### ZnO (zinc blende): solving for the pressure at a given minimum direct gap

Question: at which pressure does the minimum direct gap of ZnO (zinc blende) reach 2.483 eV, within 0.006 eV? We answer it with calculations using HSE06@PBE in GPAW. Structure relaxation was done separately, with PBEsol. The available settings are 0, 2, 4 and 8 GPa. There are no runs at any other setting.

We start at 0 GPa. That gives 2.445 eV. Too low at an extreme setting means the search can only move one way. The next run uses 4 GPa and returns 2.513 eV.

Draw a straight line through the last two points: it hits the target near 2.2 GPa. We take 2 GPa, the closest setting, and get 2.480 eV. That is within the tolerance, so the search stops here.